**Finding the strain along [001] under uniaxial stress that gives SrTiO3 (cubic perovskite) the wanted volume per atom**

This entry searches for the strain along [001] under uniaxial stress at which the volume per atom of SrTiO3 (cubic perovskite) is 11.90 Å³, allowing 0.01 Å³. PBEsol+U calculations in Quantum ESPRESSO 7.5 supply the values. The calculations can be set up at 0, +0.5, +1 and +1.5 %, and at no other settings.

At 0 % the result is 11.84 Å³. So far the result is too low. It is known that stretching a crystal usually gives it more volume. That points to +1 % as the next setting, and it gives 11.91 Å³. That is close enough to the target of 11.90 Å³, and the search stops after two runs.